Calculations with PET-MAD-S 1.6 in UPET are used to find the share of N replaced by C at which ZrHf4N5 (Immm) has a density of 12.1 g/cm³, to within 0.1 g/cm³. Calculations are available for 0, 20, 80 and 100 % only.

The first calculation, at 0 %, results in 12.4 g/cm³.

Since the value at the extreme setting was already too high, the search is limited to the settings on one side. 20 % is tried next and gives 12.1 g/cm³.

This is within the tolerance, and the search is ended.